Which shear strain between [11-20] and [1-100] brings the minimum direct gap of WO3 (P6/mmm) to a set value?

We look for the shear strain between [11-20] and [1-100] that brings the minimum direct gap of WO3 (P6/mmm) to 1.287 eV, with a tolerance of 0.006 eV. Each run uses PBE in VASP. You can run the calculation only at 0, +1.5, +3 and +4.5 %.

Run one uses +4.5 % and returns 1.242 eV. The first value is too low, and the setting behind it already lies at the edge of the range. The remaining candidates all lie on one side, and +1.5 % comes next. It yields 1.328 eV. A straight line through the last two runs reaches the target at about +2.9 %. The nearest available setting is +3 %, which gives 1.288 eV. With this result the search is complete.